This memo describes a search for the biaxial strain in the (001) plane at which PtS (P4_2/mmc) has a band gap of 1.141 eV, with a tolerance of 0.009 eV. The calculations use G0W0@PBE in ABINIT. The geometries were taken from an earlier relaxation with r2SCAN. Calculations are available only at the following settings: -1.5, -0.75, 0, +0.75 and +1.5 %.

A first calculation at 0 % yields 1.093 eV. With the value too low and only one run available, the correct direction is unknown. A run at −0.75 % gives 1.042 eV. Using a linear estimate from the last two runs, the target lies at about +0.71 %. The nearest available setting, +0.75 %, gives 1.138 eV. The result agrees with the target of 1.141 eV within the tolerance, so no further runs are needed.